This search looked for the biaxial strain in the (010) plane at which Si2N2O (Cmc2_1) had a minimum direct gap of 5.247 eV, within 0.030 eV. All runs used PBE in Quantum ESPRESSO 7.5. The calculations started from crystal structures that had been relaxed with PBEsol. Only the settings -3, -2, -1 and 0 % were accessible to the calculations.

The search began with a run at -2 % and a result of 5.413 eV. The value was above the target. Since a single run gave no direction, we tried 0 % next, which gave 5.068 eV. Drawing a straight line through the last two results gave about -1.0 % for the target. The run at -1 %, the nearest possible setting, gave 5.243 eV. The value fell within the tolerance around the target of 5.247 eV, which ended the search.